Among 9 films that contain silicon, we look for a density of states near the Fermi level of 0.38 states/eV per atom, within 0.02 states/eV per atom. The density of states near the Fermi level of each candidate is calculated in turn, with r2SCAN in the unnamed plane-wave code. The table below lists the mean nearest-neighbour distance of each candidate, taken from earlier calculations.

| candidate | crystal structure | film | mean nearest-neighbour distance (Å) |
|---|---|---|---|
| TiSi(010) | Cmmm | 4.2 Å | 2.6076 |
| Th2SiGe(010) | Pmc2_1 | 17.6 Å | 2.8928 |
| ThPt2Si2(100) | P4/nmm | 8.5 Å | 2.5449 |
| NbWSi2C4(11-20) | P3m1 | 7.8 Å | 1.9016 |
| SiSn2Pb(11-20) | R3m | 6.7 Å | 2.7176 |
| MgSi(010) | P-1 | 5.8 Å | 2.5508 |
| Si4C(010) | C2/m | 5.2 Å | 1.9543 |
| ZrTiSi4(010) | Amm2 | 5.4 Å | 2.5021 |
| NiSi(001) | P2_13 | 13.4 Å | 2.3105 |

The search is guided by a trend seen in earlier results for films that contain silicon, where a larger mean nearest-neighbour distance mostly goes with a higher density of states near the Fermi level.

The first candidate is MgSi(010), and its density of states near the Fermi level comes out as 0.29 states/eV per atom.

Since we are below the target, we move to a larger mean nearest-neighbour distance. The candidate is SiSn2Pb(11-20) (2.7176 Å), and it gives 0.52 states/eV per atom.

A linear estimate from the last two results points to a mean nearest-neighbour distance near 2.6161 Å. The closest remaining candidate is TiSi(010) (2.6076 Å), which gives 0.37 states/eV per atom.

This crystal meets the target of 0.38 states/eV per atom within the tolerance, so it is the one we were looking for. The search took three runs.